The goal here is to find the pressure at which CdCu2SiTe4 (I-42m) has a volume per atom of 27.449 Å³, within 0.100 Å³. We answer this with PBEsol, using SIESTA. The set of allowed settings is limited to 0, 2, 4 and 8 GPa.

The first run, at 4 GPa, gives 25.910 Å³.

We know that pressure lowers the volume per atom. With the current value too low, this points to 0 GPa as the next setting, which gives 27.466 Å³. This meets the tolerance, and the search finishes.